Determination of the pressure that sets the volume per atom of PtRu (WC type)

Calculations with r2SCAN in VASP determine which pressure brings the volume per atom of PtRu (WC type) to 14.37 Å³, within 0.02 Å³. For this search, runs are limited to 0, 2, 4, 6 and 8 GPa.

At 0 GPa, the first calculation yields 14.48 Å³. With the result too high, the search turns to the side indicated by physics: pressure lowers the volume per atom. Accordingly, 4 GPa is run next and returns 14.29 Å³. A straight line through the two latest results gives about 2.3 GPa. The nearest setting that can be used is 2 GPa. It gives 14.38 Å³. That lies within the tolerance, so no further run is needed. Total: three runs.

The table that follows summarizes every run, in the order in which it was made.

| pressure (GPa) | volume per atom (Å³) |
|---|---|
| 0 | 14.48 |
| 4 | 14.29 |
| 2 | 14.38 |